**In search of the right biaxial strain in the (11-20) plane: the mean nearest-neighbour distance of Nb4CN3 (P-3m1)**

My question here is simple: what biaxial strain in the (11-20) plane brings the mean nearest-neighbour distance of Nb4CN3 (P-3m1) to 2.1548 Å, give or take 0.0020 Å? To find out, I ran PBEsol calculations in Quantum ESPRESSO 7.5. I could only run the calculations at -2.4, -1.6, -0.8 and 0 %, so the answer has to come from those settings.

At 0 %, the result is 2.1826 Å. So far the value was too high. It is well established that stretching a crystal usually moves its atoms apart, so the next setting to try was −0.8 %, and it gave 2.1686 Å. Drawing a straight line through the last two results, I expect the target near −1.59 %. I ran the closest available setting, −1.6 %, and got 2.1551 Å. This falls within the tolerance, and I stopped there.